# Locating the pressure at which CdTe (zinc blende) reaches a target maximum zone-centre phonon frequency without LO shift

The target is a maximum zone-centre phonon frequency without LO shift of 163 cm⁻¹ for CdTe (zinc blende), with a tolerance of 3 cm⁻¹. We vary the pressure and calculate each setting with PBEsol in VASP 6.6.1. For this question the available settings are 0, 1.5, 3 and 6 GPa. Intermediate values cannot be run.

At 6 GPa, the first calculation gives 172 cm⁻¹.

Because the first run already sat at the end of the range and came out too high, every remaining setting lies on one side of it. We therefore continued with 3 GPa and obtained 158 cm⁻¹.

Settings 3 GPa and 6 GPa bracket the target of 163 cm⁻¹, but neither result lies within the tolerance, and there is no available setting between them. The best we can report is 3 GPa, which gave 158 cm⁻¹. Linear interpolation between the two places the target at about 4.1 GPa.